Finding the uniaxial strain along z for a target pressure in BN (zinc blende)

At which uniaxial strain along z does the pressure of BN (zinc blende) come to -9.27 GPa? The answer is found by calculations with r2SCAN in the unnamed plane-wave code. A deviation of up to 0.50 GPa is accepted. Only the settings +0.5, +1, +1.5, +2, +2.5 and +3 % are available for runs.

At +3 %, the first run gives -10.97 GPa. The value so far is too low. Since stretching a crystal lowers the pressure in it, the next setting is taken from the side this points to. That setting is +1.5 %. It gives -5.68 GPa. A linear estimate from the last two runs puts the target near +2.52 %. The closest setting that can be used is +2.5 %. It gives -9.25 GPa. The result is close enough to the target. The search finishes after three runs.